Tuning the minimum direct gap of InP (wurtzite) by biaxial strain in the (0001) plane

At which biaxial strain in the (0001) plane does the minimum direct gap of InP (wurtzite) come to 0.715 eV, to within 0.002 eV? Calculations with PBE+D3(BJ) in SIESTA are used to find out. Permitted settings for the runs: -2, -1, 0, +1 and +2 %.

The first run, at 0 %, gives 0.686 eV.

The result falls short of the target. A second run at −1 %, needed to establish the direction, yields 0.715 eV. This is within the tolerance, and the search ends.